## Screening of crystals of space group Pm-3m by Young's modulus

Target for this search: a Young's modulus of 417.87 GPa, within 6.00 GPa, among 13 crystals of space group Pm-3m. The candidates are calculated one by one with PET-OMAD-S in UPET 0.3.1.

For each candidate, the mean nearest-neighbour distance is available from earlier work and is summarised here.

```
candidate	mean nearest-neighbour distance (Å)
HfV3C4	2.133
K8Te3Se	3.393
Sc3InC	2.438
Ca4SeS3	2.846
LaPb3S4	2.951
Li4HI3	2.857
CaB6	1.860
ScPb3S4	2.873
Ca3BiN	2.622
Ca4TeS3	2.914
Cd3PbSe4	2.878
CaMg3S4	2.658
Ba4S3O	3.097
```

For crystals of space group Pm-3m, previous results indicate that the Young's modulus is mostly lower when the mean nearest-neighbour distance is larger. This is used to order the candidates. The search began with CaMg3S4. Its Young's modulus came out as 120.48 GPa. The result falls short of the target. The next candidate is therefore HfV3C4, whose mean nearest-neighbour distance is smaller at 2.133 Å. Its result was 419.37 GPa. This identifies the crystal in question, and no further candidates were examined.